Among 13 crystals of space group I-4m2, one with a Young's modulus of 245.5 GPa is sought. The tolerance is 8.0 GPa. Calculations run one by one with MACE and MACE-MPA-0.

The following table shows the volume per atom for each candidate. The values come from earlier calculations.

\begin{tabular}{lr}
\hline
candidate & volume per atom (Å³) \\
\hline
GaIn2As2P & 26.708 \\
CdHgTeSe & 33.776 \\
In2CuAsSe2 & 26.858 \\
ZrCoNiSi2 & 13.636 \\
LaGdSi4 & 20.354 \\
Mg6ZnS7 & 22.771 \\
LaTi2TaO8 & 13.451 \\
ErScP2O8 & 11.499 \\
Ga5AsP2N2 & 17.396 \\
TiTaO4 & 12.542 \\
In3AsP2 & 27.611 \\
ReMoB2 & 10.212 \\
SrFePdGe2 & 19.387 \\
\hline
\end{tabular}

Earlier results for crystals of space group I-4m2 show a trend. Those with a larger volume per atom mostly have a lower Young's modulus. This guides the choice of candidate.

The search starts with LaGdSi4. The result is 108.2 GPa.

A result that is too low calls for a smaller volume per atom. The candidate ReMoB2 has 10.212 Å³. It yields 430.6 GPa.

The last two results, joined by a straight line, suggest a volume per atom of about 16.035 Å³. Among those left, Ga5AsP2N2 (17.396 Å³) is closest, and it gives 87.1 GPa.

If the last two results are joined by a straight line, the target corresponds to a volume per atom of roughly 14.083 Å³. Among those not yet calculated, ZrCoNiSi2 (13.636 Å³) is nearest, and the result is 240.0 GPa.

With this result the search is complete after four runs. This crystal is the answer.